Target: a band gap of 2.37 eV, within 0.01 eV, for SrS (rock salt). Setting varied: share of S replaced by Se. Method: PBE in Quantum ESPRESSO. The accessible settings are limited to 0, 25, 50, 75 and 100 %.

The search starts at 75 %, which gives 2.31 eV. One run cannot show the direction for a value below the target. A run at 50 % is added and gives 2.36 eV. That result meets the target of 2.37 eV within the tolerance. The search stops after two runs.